The question was which of 12 crystals that contain nitrogen had a maximum zone-centre phonon frequency without LO shift of 3108.85 cm⁻¹, within 20.00 cm⁻¹. The maximum zone-centre phonon frequency without LO shift was calculated for one candidate at a time with PET-OMAD-S+D3(BJ) in UPET.

Earlier calculations had given the mean nearest-neighbour distance for each candidate, listed in the table below.

| candidate | structure | mean nearest-neighbour distance (Å) |
|---|---|---|
| ZnSiN2 | R-3m | 1.9715 |
| LuInN2 | I4_1/amd | 2.2778 |
| ZnSiN2 | P3m1 | 1.7725 |
| YAl4N5 | I4/m | 1.9706 |
| Sc6AlN7 | R-3m | 2.1792 |
| Al2GaInN4 | P-42m | 1.9343 |
| H2C4SN | P2_1/c | 1.2712 |
| Y2Al2In3N7 | R3m | 2.2438 |
| Y2Al3GaN6 | P3m1 | 2.1315 |
| Sc2Al3InN6 | Amm2 | 2.0334 |
| YSc2InN4 | I-4m2 | 2.2178 |
| Hf3Si3N8 | Imm2 | 1.8624 |

Among crystals that contain nitrogen, a larger mean nearest-neighbour distance had mostly gone with a lower maximum zone-centre phonon frequency without LO shift in earlier results. The choice was guided by this.

The search began with YSc2InN4, which gave 531.84 cm⁻¹. A candidate with a smaller mean nearest-neighbour distance was needed because the result was too low. H2C4SN, with 1.2712 Å, gave 3103.96 cm⁻¹. With this result the crystal sought was found, and no further candidates were calculated.